Using PBEsol in CP2K, we search for the share of In replaced by Al at which GaIn3O6 (R3) has a mean nearest-neighbour distance of 1.99 Å, to within 0.01 Å. Calculations are available only at 0, 33.3, 66.7 and 100 %.

At 0 %, the first calculation yields 2.06 Å. The first run sat at the edge of the available settings and exceeded the target. The search therefore moved inward to 33.3 %, where the result was 1.99 Å. The result meets the target of 1.99 Å within the tolerance, ending the search after two runs.